This search looks for the biaxial strain in the (100) plane at which the band gap of MgHgF4 (Cmmm) comes to 2.015 eV, to within 0.008 eV. PBE calculations, run in VASP 6.6.1. We can compute at -1.6, -0.8, 0, +0.8 and +1.6 %, and at no setting in between.

The starting run, at 0 %, yields 2.093 eV.
The value is above target. To find the direction, a second run at +0.8 % gives 2.054 eV.
Drawing a line through the last two results gives about +1.60 %. At +1.6 % the result is 2.018 eV.
That meets the target of 2.015 eV within tolerance. Search closed after three runs.